# The density of states near the Fermi level of films with (0001) faces and the search for a target value

Which of 11 films with (0001) faces has a density of states near the Fermi level of 0.90 states/eV per atom, within 0.05 states/eV per atom? To answer this, the density of states near the Fermi level was calculated one candidate at a time using LDA in Quantum ESPRESSO.

The following table summarises the mean nearest-neighbour distance of each candidate as known from earlier calculations.

| candidate | crystal structure | film | mean nearest-neighbour distance (Å) |
|---|---|---|---|
| MnW3(0001) | R-3m | 4.5 Å | 2.41 |
| Ti2O3(0001) | R-3c | 9.2 Å | 1.91 |
| LaY(0001) | – | 12 Å, Y at the surface | 3.38 |
| Ti(0001) | hcp | 20.4 Å | 2.75 |
| Ru(0001) | hcp | 8.6 Å | 2.56 |
| LaY2(0001) | – | 9 Å, Y at the surface | 3.44 |
| La(0001) | – | 9 Å, La at the surface | 3.51 |
| Mo2P2O(0001) | R-3m | 12.4 Å | 2.04 |
| LiHg3(0001) | P6_3/mmc | 9.4 Å | 2.93 |
| Ru3Mo(0001) | P6_3/mmc | 6.4 Å | 2.57 |
| AlCoW(0001) | P3_112 | 8.5 Å | 2.47 |

Previous results for films with (0001) faces reveal a tendency for a larger mean nearest-neighbour distance to accompany a higher density of states near the Fermi level, and the candidates were chosen with this in mind.

The search begins with LaY(0001), for which the calculation gives 1.75 states/eV per atom.

The result is too high, which points to a smaller mean nearest-neighbour distance. The next candidate is therefore Ru(0001), with a mean nearest-neighbour distance of 2.56 Å, and it gives 1.17 states/eV per atom.

According to a straight line through the last two results, a mean nearest-neighbour distance of about 2.18 Å should meet the target. The closest of the remaining crystals is Mo2P2O(0001), with 2.04 Å, which gives 0.78 states/eV per atom.

The value is below the target, so the search moves to a candidate with a larger mean nearest-neighbour distance. This is MnW3(0001), whose mean nearest-neighbour distance is 2.41 Å, and it gives 0.91 states/eV per atom.

This meets the target of 0.90 states/eV per atom within the tolerance, so the search ends with this crystal after four runs.